Search for the biaxial strain in the (0001) plane that yields a target band gap in ScGa2InO6 (R3)

A target band gap of 2.572 eV for ScGa2InO6 (R3), within 0.020 eV, is approached by varying the biaxial strain in the (0001) plane, with each run computed using PBEsol in VASP 6.6.1. The accessible settings were limited to 0, +0.8, +1.6 and +2.4 %, and no intermediate values were considered.

An initial run at +2.4 % yields 2.430 eV. The value from the first run at an extreme setting was found to be too low, which left settings on one side only. +0.8 % was taken next and gave 2.674 eV. Linear estimation based on the last two runs gives a setting of about +1.47 %. The run at +1.6 %, the closest available, results in 2.558 eV. The tolerance is therefore satisfied, and the search was completed after three runs.